The target is a density of states near the Fermi level of 0.53 states/eV per atom for MnPdTe2 (P-3m1), with a tolerance of 0.01 states/eV per atom, and the setting to be varied is the thickness of a film with (10-10) faces. The calculations are done with PBEsol in Quantum ESPRESSO 7.5. The calculations are possible at the settings 3.6, 7.1, 10.7 and 14.3 Å and at no others.

As a starting point, a run at 3.6 Å yields 0.63 states/eV per atom.

The search began at one of the two extreme settings, and the value obtained there was too high. This leaves only the settings on a single side as options, and 10.7 Å was run next. It gave 0.53 states/eV per atom.

This is within the tolerance, and the search ends here after two runs.